The question was at which pressure the lattice parameter b of Pd4SiGe (Pmmn) reaches 5.67 Å, to within 0.01 Å. I've tried to answer it with PBE calculations in VASP. The set-up only allows runs at 0, 2, 4 and 6 GPa, so I can't check any intermediate values.

Starting at 2 GPa, I obtained 5.62 Å.

So far the value had come out too low. As pressure usually shortens the lattice parameters, the sensible next step was 0 GPa, and that run gave 5.67 Å.

That falls within the tolerance, so no further runs were needed.